This section looks for the biaxial strain in the (0001) plane at which Mg2ZnCdO4 (P3m1) has a mean nearest-neighbour distance of 2.001 Å. A deviation of 0.001 Å is allowed. The calculations use PBEsol in the unnamed code. Results can be computed for -1.2, 0, +1.2 and +2.4 %, but not for any other setting.

I started at 0 %. This gives 1.993 Å. So far the result is too low. Since stretching a crystal usually moves its atoms apart, the next setting should be +2.4 %. The run with +2.4 % gives 2.001 Å. This value is close enough to 2.001 Å. No further runs are needed.